For NiCu (P4/mmm), the biaxial strain in the (001) plane giving a mean nearest-neighbour distance of 2.4436 Å (within 0.0030 Å) is determined by PBEsol calculations in the unnamed code. Runs can be made at -2.4, -1.6, -0.8 and 0 % and at no other settings.

At 0 %, the first run yields 2.4653 Å.

The value so far is too high. Since stretching a crystal usually moves its atoms apart, the next setting is −1.6 %, which gives 2.4258 Å.

Fitting a straight line to the last two runs puts the target near −0.88 %. At −0.8 %, the nearest available setting, the result is 2.4456 Å.

This satisfies the target within tolerance, and the search ends.